A search of crystals that contain platinum for a prescribed mean nearest-neighbour distance

The target is a mean nearest-neighbour distance of 2.3381 Å, with a tolerance of 0.0100 Å, and the candidates are 12 crystals that contain platinum. Their mean nearest-neighbour distance is calculated individually with TPSS in VASP 6.6.1.

The candidates are listed below with their mean atomic mass, which is known beforehand.

```
candidate  structure  mean atomic mass (u)
PtIrGe2       Pmc2_1                 133.1
PdPtSiGe      Pmc2_1                 100.6
AlPt            R-3m                 111.0
NiPtSi2         P2_1                  77.5
Al4NiPt3          R3                  94.0
AgPt       NiAs type                 151.5
Mn2CoPt       P4/mmm                  91.0
NiPt2       fluorite                 149.6
Rb2PtC2        P-3m1                  78.0
PdPtSiGe      P2_1/m                 100.6
CoPt3Si4      P2_1/m                  94.6
LiGaAgPt       F-43m                  94.9
```

In earlier results for crystals that contain platinum, the mean atomic mass and the mean nearest-neighbour distance mostly rise together, a higher mean atomic mass corresponding to a larger mean nearest-neighbour distance. This trend directs the search.

The first candidate is Al4NiPt3, whose mean nearest-neighbour distance comes out as 2.5196 Å.

This is too high, so a crystal with a lower mean atomic mass is taken next: NiPtSi2, with a mean atomic mass of 77.5 u. It gives 2.3440 Å.

This crystal is therefore the one sought, and the search ends.